Our goal here is a strain normal to the plane of 0.38 % for SnO2 (rutile), within 0.08 %. We vary the biaxial strain in the (110) plane and calculate each setting with r2SCAN in VASP 6.6.1. We can only run calculations at -2, -1, +1 and +2 %, so those are the settings we have to work with.

We start at -2 % and get 0.79 %. Right now we are too high. Here the physics helps: a crystal that is stretched in a plane usually gets thinner across it. That points us to +1 %, which gives -0.38 %. If we draw a straight line through the last two points, it reaches the target near -0.9 %. We run the closest available setting, -1 %, and get 0.39 %. We are within the tolerance now, so we can stop. In total it takes three runs.